The aim of this series of runs is to find the pressure at which the lattice parameter c of NbMo3SeS7 (P3m1) reaches 23.56 Å, within 0.07 Å. Each run is a PBE+D3(BJ) calculation in VASP. Because runs are possible only at 0, 2, 4 and 8 GPa, any setting outside this list lies beyond what the data set can address.

The search begins at 0 GPa, where the result is 24.09 Å. The result up to here was too high. Given that pressure usually shortens the lattice parameters, the appropriate next setting was 2 GPa, and it gave 23.58 Å. This meets the target of 23.56 Å within the tolerance, and the search stopped after two runs in total.